## Tuning the lattice parameter a of TaAl3 (I4/mmm) by pressure

Goal: find the pressure that brings the lattice parameter a of TaAl3 (I4/mmm) to 3.7332 Å within 0.0070 Å, using CHGNet 0.3.0 calculations in the chgnet package. The settings open to me are 0, 4, 8 and 16 GPa. Nothing in between can be run.

My first setting was 0 GPa, which gives 3.8718 Å. Status: the value is too high. From physics, pressure usually shortens the lattice parameters. I therefore ran 8 GPa next, which returned 3.7801 Å.

The direction was right, but the step was too short. The next run is at 16 GPa, with 3.7334 Å. That is within tolerance, so I stopped there.